## A survey of crystals of space group Pm that contain silicon for a prescribed density of states near the Fermi level

The aim here is to identify, among 10 crystals of space group Pm that contain silicon, a crystal whose density of states near the Fermi level equals 0.239 states/eV per atom within 0.020 states/eV per atom. Candidates are calculated one after another with PBEsol in FLEUR MaX-R8.1. These calculations start from structures that had already been relaxed with r2SCAN. The table below gives the mean atomic mass of every candidate, which is known in advance.

| candidate | mean atomic mass (u) |
|---|---|
| Ni2Pt2SiGe3 | 94.19 |
| NiPtIr2Si4 | 93.82 |
| PdPtSiGe | 100.55 |
| HfTiMo2Si4 | 66.32 |
| Ni3PtSi2Ge2 | 71.57 |
| Pt4Si3Ge | 117.15 |
| HfTiV2Si4 | 55.07 |
| NiPd2PtSi4 | 72.37 |
| Ni2PdPtSiGe3 | 83.11 |
| Zr2TiPdSi4 | 56.13 |

In earlier results for crystals of space group Pm that contain silicon, the mean atomic mass and the density of states near the Fermi level mostly move in opposite directions, those with a higher mean atomic mass having a lower density of states near the Fermi level. This serves as a guide to the choice.

The search begins with Ni3PtSi2Ge2, whose density of states near the Fermi level is calculated to be 0.315 states/eV per atom. This result is too high, so a crystal with a higher mean atomic mass is taken next: NiPd2PtSi4, with a mean atomic mass of 72.37 u. It gives 0.282 states/eV per atom. The result lies above the target. A candidate with a higher mean atomic mass is therefore selected, namely Ni2PdPtSiGe3, at 83.11 u, and its calculation yields 0.336 states/eV per atom. Against the expected tendency, Ni2PdPtSiGe3 lies further from the target than before. The mean atomic mass evidently does not determine the outcome on its own, and the search proceeds. Since the value exceeds the target, the next candidate should have a higher mean atomic mass. The choice falls on Ni2Pt2SiGe3 (94.19 u), which gives 0.361 states/eV per atom. The outcome for Ni2Pt2SiGe3 runs against the guiding tendency and takes the value further from the target. The mean atomic mass is therefore an imperfect guide, and the search goes on. Being too high, this value points to a crystal with a higher mean atomic mass. Pt4Si3Ge, with 117.15 u, is calculated next and gives 0.240 states/eV per atom. The result matches the target of 0.239 states/eV per atom, so this crystal is the one sought.